## Looking through films with (100) faces for the electron affinity we are after

The goal is an electron affinity of 3.53 eV, within 0.10 eV. The candidates are 12 films with (100) faces. We compute them one by one using SCAN in VASP. The structures were relaxed beforehand. That was done with PBEsol. Here is the band gap of each candidate. We know these from earlier calculations.

\begin{tabular}{lrrr}
\hline
candidate & crystal structure & film & band gap (eV) \\
\hline
TiO2(100) & C2/m & 5.8 Å & 3.76 \\
AlIn4As3P2(100) & C2 & 14.0 Å & 1.11 \\
RbGeCl3(100) & P2\_1/m & 16.4 Å & 4.09 \\
LiBiTeSe(100) & Pmn2\_1 & 6.7 Å & 0.70 \\
Mg3H2Cl4(100) & – & 7 Å, Cl at the surface & 5.05 \\
AlIn2Cu3O6(100) & C2/m & 7.0 Å & 0.22 \\
Al2O3(100) & C2/m & 11.5 Å & 5.15 \\
LaGaO3(100) & – & 8 Å, O at the surface & 3.15 \\
LiAlBr4(100) & Cmmm & 16.8 Å & 1.19 \\
BaBiBrO2(100) & I4mm & 6.1 Å & 1.82 \\
RbNaLi2O2(100) & Pmn2\_1 & 3.4 Å & 1.88 \\
Ga3Sb2As(100) & I-4m2 & 4.2 Å & 0.84 \\
\hline
\end{tabular}

Earlier results for films with (100) faces show a trend. Those with a larger band gap mostly have a smaller electron affinity. We use this to guide the choice.

Take Mg3H2Cl4(100) first. It gives 2.73 eV. We fell short. So we pick RbGeCl3(100), which has a smaller band gap of 4.09 eV. The result is 2.01 eV. With RbGeCl3(100), we got further from the target. The rule of thumb did not hold here. The band gap clearly is not the whole story. We fell short. So we pick RbNaLi2O2(100), which has a smaller band gap of 1.88 eV. The result is 1.07 eV. The rule of thumb fails for RbNaLi2O2(100). Its result is further from the target. The band gap is only part of the picture. We fell short. So we pick AlIn2Cu3O6(100), which has a smaller band gap of 0.22 eV. The result is 5.51 eV. A linear estimate from the last two points says the band gap should be about 0.96 eV. The closest remaining candidate is Ga3Sb2As(100), with 0.84 eV. Its result is 4.07 eV. Draw a straight line through the last two results. It puts the target at a band gap of about 1.07 eV. Of the crystals left, AlIn4As3P2(100) comes nearest, at 1.11 eV. It gives 3.49 eV. That is close enough to the target. This crystal is the one, and it took six runs to find.